This search targets a mean nearest-neighbour distance of 2.565 Å (within 0.001 Å) for TaMoSe4 (P-6m2) by varying the biaxial strain in the (0001) plane. All runs use rev-vdW-DF2 in VASP. The settings available to me were -1.2, 0, +1.2 and +2.4 %, and I have no results in between.

My first run, at 0 %, gives 2.573 Å. At this point my result was too high. It is known that stretching a crystal usually moves its atoms apart, so the next setting I chose was -1.2 %, and it yielded 2.565 Å. This is close enough to 2.565 Å to meet the tolerance, and I stopped there.